To pin down the biaxial strain in the (001) plane at which MnSiN2 (Pna2_1) had a band gap of 2.41 eV, within 0.01 eV, a series of r2SCAN runs was made in the unnamed plane-wave code. The structures used here had first been relaxed with PBEsol. Only a fixed set of settings was available for the simulations: 0, +1.2, +2.4 and +3.6 %.

The search began at 0 %, which gave 2.45 eV. Since the first run, at one end of the settings, had landed too high, the remaining candidates all lay on one side of it. The calculation at +2.4 % followed and returned 2.33 eV. According to a linear estimate from the last two points, the target lay at about +0.8 %. The run at +1.2 %, the nearest setting, gave 2.39 eV. Neither of the two neighbouring settings, 0 % and +1.2 %, gave a result within the tolerance, even though 2.41 eV lay between their values. The best of them was +1.2 %, with 2.39 eV. A straight line between the two results met the target at roughly +0.8 %.